Using PBE as run in the unnamed plane-wave code, calculations are performed for AlGaIn2AsP3 (Pmm2) at several values of the pressure until its band gap lies within 0.01 eV of 0.92 eV. Runs can be carried out only at 0, 1, 2 and 3 GPa, so the answer has to be found among these settings.

The first calculation, at 2 GPa, gives 1.00 eV. Because the result is too high and a single run cannot reveal the direction to take, a further calculation follows at 0 GPa. It gives 0.83 eV.

A straight line through the last two results reaches the target at about 1.1 GPa. The nearest available setting is 1 GPa, which gives 0.92 eV. This is within the tolerance, and the search ends here after three runs.